Tuning the band gap of BN (zinc blende) by biaxial strain in the (001) plane

At which biaxial strain in the (001) plane does the band gap of BN (zinc blende) equal 4.333 eV, within 0.020 eV? The question is answered by revPBE+D3(BJ) calculations in VASP. These calculations used structures relaxed in advance with PBE. Results may be obtained at -2.4, -1.6, -0.8 and 0 %, but not at intermediate or other settings.

Starting at 0 %, the calculation gives 4.469 eV. At the limit of the range the value obtained was higher than required. The search therefore moves inward to −1.6 %, for which the calculation gives 4.283 eV.

The straight line through the two most recent points crosses the target at about −1.17 %. A run at −0.8 %, the nearest available setting, gives 4.378 eV. For −0.8 % the result was 4.378 eV, the closest obtained to the target of 4.333 eV. It nevertheless lies outside the tolerance, as does the result for the other neighbouring setting, and no setting between −1.6 % and −0.8 % is available. Linear interpolation between them gives about −1.18 %.